Which of 9 crystals that contain strontium has a Debye temperature of 415.9 K, within 10.0 K? We calculate the Debye temperature with PBE in the unnamed plane-wave code, one candidate at a time.

For every candidate, we already know the mean atomic mass, listed here:

```
candidate            mean atomic mass (u)
SrMn2O4 (I4_1/a)                       37
SrCaHf2O6 (Pmm2)                       58
Sr2Ca (C2/c)                           72
Sr2HfRuO6 (C2/m)                       55
SrCa3Hg2Sn2 (P-4m2)                   106
SrCaNb2O6 (P4/mmm)                     41
SrClF (P4/nmm)                         47
BaSrHf2O6 (P4/mmm)                     68
SrCaSn2O6 (P4/mmm)                     46
```

The choice follows a trend from earlier results for crystals that contain strontium: those with a higher mean atomic mass mostly have a lower Debye temperature. The search starts with SrClF, whose Debye temperature comes out as 294.9 K. This is too low, so the next candidate has a lower mean atomic mass: SrMn2O4, with 37 u. It gives 413.7 K. So the search ends here, with the crystal it looks for.